Which of 13 crystals of space group R-3m has a product of resistivity and mean free path of 15.819 ×10⁻¹⁶ Ω m², within 1.000 ×10⁻¹⁶ Ω m²? The product of resistivity and mean free path is calculated with PBEsol in the unnamed plane-wave code, one candidate at a time.

The candidates and their Fermi velocities, as obtained in earlier calculations:

```
candidate  mean Fermi velocity (×10⁵ m/s)
Sc2PSe                               5.75
HfTaC2                               7.49
TiAlC2                               4.67
Sr2N                                 4.64
NaTiSe2                              2.87
Mg2InN                               5.55
LaZrN2                               7.36
CaSi2                                4.10
Al2SbP                               8.78
TaSiB2                               5.58
PdRhO2                               5.36
NbAlC2                               6.79
InCu2N                               5.66
```

Among crystals of space group R-3m, a higher Fermi velocity has mostly gone with a smaller product of resistivity and mean free path in earlier results, and the search uses this.

1. First run: Sr2N, giving 35.573 ×10⁻¹⁶ Ω m².
2. Too high, so next comes a crystal with a higher Fermi velocity: HfTaC2, at 7.49 ×10⁵ m/s. It gives 10.147 ×10⁻¹⁶ Ω m².
3. From the last two results, a linear estimate puts the target near a Fermi velocity of 6.85 ×10⁵ m/s. The next candidate is therefore NbAlC2, with 6.79 ×10⁵ m/s. It gives 15.695 ×10⁻¹⁶ Ω m².

That is the crystal sought. Search complete after three runs.